# Picking a crystal by its mean nearest-neighbour distance: a look at crystals that contain iron

Here the goal is a mean nearest-neighbour distance of 2.429 Å, to within 0.008 Å, and the candidates are 9 crystals that contain iron. Using revTPSS in VASP 6.6.1, we calculate them one at a time. The table below gives the mean atomic mass, which is known for all candidates:

```
candidate	structure	mean atomic mass (u)
FePt	CsCl type	125.46
Fe3Ge	Cu3Au type	60.04
FeCo	CsCl type	57.39
Fe2CoSn	F-43m	72.33
FePd	CsCl type	81.13
LaFeO3	R3m	48.55
Fe2CoGe	F-43m	60.81
MnFe	CsCl type	55.39
FeNi	CsCl type	57.27
```

Among crystals that contain iron, a higher mean atomic mass has mostly gone together with a larger mean nearest-neighbour distance in earlier results. That helps decide which candidate to try. The search begins with Fe3Ge, giving 2.536 Å. That is too high, so the next pick has a lower mean atomic mass: LaFeO3, at 48.55 u. It gives 2.053 Å. Drawing a straight line through the last two points suggests a mean atomic mass of roughly 57.49 u. The nearest remaining candidate is FeCo (57.39 u), which gives 2.431 Å. With this result, the search is over: this is the crystal we wanted, found after three runs.